Search for a minimum direct gap target among crystals that contain hafnium

The task is to find, among 9 crystals that contain hafnium, one with a minimum direct gap within 0.20 eV of 1.43 eV. Each candidate requires a separate r2SCAN+rVV10 calculation in the unnamed plane-wave code.

Known formation energy of the candidates (earlier calculations):

```
candidate	structure	formation energy (eV/atom)
CaHf2PbO6	P4/mmm	-3.155
ZrHf2TiS8	P2/m	-1.798
Hf3SnS8	P-3m1	-1.563
MgHfO3	R3c	-3.488
Sr2HfSnO6	Fm-3m	-3.124
HfSnPb2O6	P4/mmm	-2.210
Hf3TiS8	P-3m1	-1.796
SrHfAl2O6	R32	-3.353
Sr2HfSnO6	P4/mmm	-3.111
```

Among crystals that contain hafnium, a higher formation energy has in earlier results mostly gone with a smaller minimum direct gap. The choice of candidates follows this rule.

Run 1: CaHf2PbO6, 3.51 eV.

The result exceeds the target. The next candidate has a higher formation energy: ZrHf2TiS8 (−1.798 eV/atom), giving 0.87 eV.

A straight line through the last two results puts the target at a formation energy of about −2.086 eV/atom. Of the crystals left, HfSnPb2O6 comes nearest, with −2.210 eV/atom, and gives 2.97 eV.

Outcome after three runs: no match. Expected range of formation energy, from the results and the search rule: −2.210 eV/atom to −1.798 eV/atom. Untried candidates in this range: none. Closest result: ZrHf2TiS8, at 0.87 eV.